The question is which share of Ir replaced by Ru brings the mean nearest-neighbour distance of Ir (fcc) to 2.699 Å, within 0.002 Å. Calculations with PBEsol in VASP 6.6.1 answer it. The available settings are 0, 25, 50, 75 and 100 %. No others can be run.

At 50 %, the first result is 2.683 Å.

The result lies below the target. With one point, the trend is unknown. The next run, at 100 %, gives 2.665 Å.

The linear estimate from the last two runs is about 6 %. The closest setting on offer is 0 %. The result is 2.710 Å.

A straight line through the last two runs reaches the target near 24 %. The nearest available setting is 25 %. It gives 2.698 Å.

The value falls inside the tolerance. The search took four runs in all.